### Identification of a crystal with a specified maximum atomic spin moment among films that contain arsenic

Calculations with PBE in VASP were run one candidate at a time to find which of 8 films that contain arsenic gives a maximum atomic spin moment of 3.190 μB within 0.040 μB. Before these calculations, all structures were relaxed with PBEsol. Values of density of states near the Fermi level for all candidates, taken from previous calculations, were as follows.

| candidate | crystal structure | film | DOS within 0.2 eV of the Fermi level (states/eV per atom) |
|---|---|---|---|
| CrPdSbAs(10-10) | – | 7 Å, As at the surface | 0.54 |
| LiMnAs(100) | P4/nmm | 3.8 Å | 0.72 |
| MnPtAs(110) | half-Heusler | 8.4 Å | 0.38 |
| RbFe2As2(101) | I4/mmm | 7.2 Å | 0.75 |
| KFe2As2(101) | I4/mmm | 7.1 Å | 0.74 |
| Mn3AsP2(100) | – | 8 Å, As at the surface | 0.77 |
| MnAs(100) | Pnma | 10.8 Å | 0.53 |
| CsFe2As2(101) | I4/mmm | 7.2 Å | 0.76 |

Previous results for films that contain arsenic had shown that a higher density of states near the Fermi level was mostly accompanied by a smaller maximum atomic spin moment, and the next pick was based on this. CsFe2As2(101) was calculated first. Its maximum atomic spin moment came out at 2.220 μB. Too low. The next candidate, MnAs(100), had a lower density of states near the Fermi level (0.53 states/eV per atom) and gave 3.178 μB. MnAs(100) gave 3.178 μB and met the target. The search was closed after two runs.